The question is at which strain along [111] under uniaxial stress the lattice thermal conductivity at 300 K of LiZnN (half-Heusler) reaches 17.12 W/(m K), within 0.05 W/(m K). Calculations with PET-OMat-S+D3(BJ) in UPET 0.3.1 answer it. Runs are available only at -1, -0.5, 0, +0.5 and +1 %.

The first run, at 0 %, gives 17.52 W/(m K). The result is too high. To learn the direction, a second run is made at −1 %. It gives 17.64 W/(m K).

The direction was wrong. At +0.5 %, on the other side, the result is 17.13 W/(m K). The target of 17.12 W/(m K) is reached within the tolerance. The search ends here after three runs.